This search looks for the share of Br replaced by Cl that brings the band gap of BiSBr (Pnma) to 1.885 eV, to within 0.005 eV, using PBE+D3(BJ) calculations in ABINIT 10.8.3. Calculations can be performed at 0, 25, 50, 75 and 100 % only.

At 50 %, the first run yields 1.840 eV. This is too low, and one run does not show which way to go. A second run at 25 % gives 1.849 eV. The direction was right, the step too small. Continuing to 0 % gives 1.886 eV. The search ends at 0 %, where the result of 1.886 eV is within the tolerance. Between the runs, interpolation gives about 0.7 % for exactly 1.885 eV.